We are looking among 13 crystals that contain selenium for one with a mean nearest-neighbour distance of 2.69 Å, to within 0.01 Å. Each candidate is calculated separately with Stillinger-Weber in LAMMPS. Each candidate's mean atomic mass is known in advance and given below.

| candidate | structure | mean atomic mass (u) |
|---|---|---|
| ZnCd4SeS4 | Cm | 72 |
| Hg3Te2Se | Imm2 | 156 |
| ZnCd3TeSe3 | P3m1 | 96 |
| ZnHg5Te3Se3 | Cm | 141 |
| ZnCd5Te3Se3 | Cm | 104 |
| CdHg3Se4 | Cm | 129 |
| Hg4TeSe3 | P3m1 | 146 |
| Zn4Cd8Te4Se5S3 | P1 | 90 |
| Hg5SeS4 | Cm | 121 |
| Zn5CdSe3S3 | P3m1 | 64 |
| Hg8Te7Se | Pmm2 | 161 |
| Zn2Cd2HgSeS4 | Cm | 76 |
| Zn5Te3Se2 | R3m | 87 |

Among crystals that contain selenium, a higher mean atomic mass mostly goes with a larger mean nearest-neighbour distance, according to earlier results. This tells us where to look first. The first candidate is Zn5CdSe3S3. Its mean nearest-neighbour distance comes out as 2.41 Å. Below target, so we go to Hg3Te2Se, whose mean atomic mass is higher at 156 u. Result: 2.69 Å. That is within the tolerance, so this is the crystal we were looking for.